Which of the crystals of three elements has the wanted minimum direct gap

This section describes a search among 13 crystals of three elements for a minimum direct gap of 0.822 eV, allowing 0.100 eV. Candidates are calculated one at a time with PBE in Quantum ESPRESSO. As a starting point, earlier calculations supply the volume per atom of each candidate, summarised below.

```
candidate	structure	volume per atom (Å³)
Al2InSb3	P3m1	32.1
NaNbS2	P6_3/mmc	18.1
GaIn2P3	P3m1	24.6
CsReS4	I4_1/amd	36.4
CaCO3	Pnma	12.9
YAuO2	P6_3/mmc	16.9
ZrTi3O8	Cm	12.9
ZrCoBi	half-Heusler	20.0
Mg2Cd3S5	R3m	24.9
Na2BrCl	R-3m	25.3
Zn2P2O7	C2/m	11.2
ZnCdTe2	P3m1	32.9
Cd5Se3S2	I-4m2	28.3
```

To guide the choice, we rely on earlier results for crystals of three elements: in these, a larger volume per atom is mostly found together with a smaller minimum direct gap. The search opens with Zn2P2O7, which gives 4.159 eV. Too high. Following the rule of thumb, we move to a larger volume per atom and calculate Cd5Se3S2 (28.3 Å³), which gives 0.621 eV. Drawing a straight line through the last two results, we expect the target near a volume per atom of 27.3 Å³. The closest remaining candidate is Na2BrCl (25.3 Å³), which yields 4.149 eV. The outcome of this search is negative. Judging from the values already obtained and from the rule that guided the choice of candidates, the crystal sought would have a volume per atom somewhere between 25.3 Å³ and 28.3 Å³. Among the candidates not yet tried, there is none in this range. The closest value we obtained was 0.621 eV, for Cd5Se3S2.